Screening crystals that contain bismuth for a target formation energy

To find which of 12 crystals that contain bismuth has a formation energy of -0.3961 eV/atom within 0.0900 eV/atom, candidates are calculated one at a time with PBEsol in VASP 6.6.1. The table below lists the volume per atom of every candidate, taken from earlier calculations.

```
candidate,structure,volume per atom (Å³)
BiSbTe2Se,C2,30.50
CsNa2Bi,Heusler,33.51
K2NbBiO6,Pmm2,13.80
LaScFeBiO6,R3,12.78
Ca2MgBi2H4O10,P-1,12.22
BaSrNbBiO6,I-4,15.01
TaAl2BiO8,P2,10.44
GaBiAsP,P3m1,26.97
Bi3SbTe3S3,Cm,29.60
Y5Pt2Bi,I4/mcm,25.34
Al3BiSbAs,P3m1,27.92
GdYPt2Bi2,R3m,24.69
```

For crystals that contain bismuth, earlier results suggest that the formation energy is mostly higher where the volume per atom is larger. The choice of candidates follows this trend. Starting with BaSrNbBiO6, the formation energy comes out at -2.5780 eV/atom. To bring the value up, a crystal with a larger volume per atom is chosen: CsNa2Bi, at 33.51 Å³. It gives -0.3611 eV/atom. This is the crystal the search was looking for, found after two runs.